At which biaxial strain in the (001) plane does the density of SrPb3 (Cu3Au type) come to 9.74 g/cm³, within 0.01 g/cm³? The following runs with PBEsol in SIESTA settle this. The workflow can run calculations only at -3, -2, -1 and 0 %.

We start at 0 % and obtain 9.55 g/cm³.

The current value is too low. Since stretching a crystal usually lowers its density, the next setting has to lie on the side that corrects this, which is -1 %. It gives 9.64 g/cm³.

A linear estimate based on the last two runs points to about -2.1 %. At -2 %, the closest setting available, we obtain 9.74 g/cm³.

Since this is close enough to 9.74 g/cm³, within the tolerance, no further runs are needed. The search took three runs in total.